Using PBEsol+D3(BJ) in GPAW 26.7.0, we search for the thickness of a film with (001) faces at which the electron affinity of LiH (rock salt) equals 1.08 eV, give or take 0.03 eV. We take the structures as relaxed with r2SCAN, a separate method from the one behind the tabulated values. Calculations are available only at 4, 10.1, 16.1 and 22.1 Å, so the answer has to be one of these settings.

The search opens with a run at 16.1 Å, which gives 1.66 eV. We are above the target, but one result is not enough to fix the direction. A run at 22.1 Å gives 1.73 eV. That moved us away from the target, so we go to the other side, to 10.1 Å, and obtain 1.58 eV. Still short of the target, we push on to 4 Å, where the result is 1.10 eV. This lies within the tolerance, so 1.08 eV counts as reached after four runs in total.

The complete sequence of runs is set out in the following table.

| thickness (Å) | electron affinity (eV) |
|---|---|
| 16.1 | 1.66 |
| 22.1 | 1.73 |
| 10.1 | 1.58 |
| 4 | 1.10 |